**Matching a required effective electron mass within a set of crystals of space group C2/m**

Among 10 crystals of space group C2/m, I look for an effective electron mass of 0.26 mₑ within 0.02 mₑ. Each candidate is calculated in turn with LAK in VASP. For the crystal structures, I relied on a prior relaxation performed with PBE. The table gives the band gap of every candidate, as obtained in earlier calculations.

```json
[
  {"candidate": "Sr2HfSnO6", "band gap (eV)": 4.90},
  {"candidate": "TaPb2SbS6", "band gap (eV)": 0.67},
  {"candidate": "La4Y2O9", "band gap (eV)": 4.38},
  {"candidate": "ZnSiO3", "band gap (eV)": 3.46},
  {"candidate": "TaPb2BiS6", "band gap (eV)": 0.92},
  {"candidate": "Sr2HfTiO6", "band gap (eV)": 3.27},
  {"candidate": "Li12IBr2Cl9", "band gap (eV)": 5.46},
  {"candidate": "YSc2Al3N6", "band gap (eV)": 1.54},
  {"candidate": "Sr2HfPbO6", "band gap (eV)": 2.60},
  {"candidate": "Li12I2BrCl9", "band gap (eV)": 4.77}
]
```

Among crystals of space group C2/m, a larger band gap has mostly gone with a larger effective electron mass in earlier results, and I rely on this to choose among the candidates.

Sr2HfSnO6 is calculated first and gives 0.40 mₑ. The value lies above the target, so I select La4Y2O9, with a smaller band gap of 4.38 eV. I find 1.31 mₑ. With La4Y2O9, the value moved away from the target. Evidently the band gap is not the only factor at play. Since the value is too high, the next candidate should have a smaller band gap. I take TaPb2SbS6 (0.67 eV), which yields 0.25 mₑ. I therefore take this crystal as the one I was looking for, since its result meets the target within the tolerance. In total I made three runs.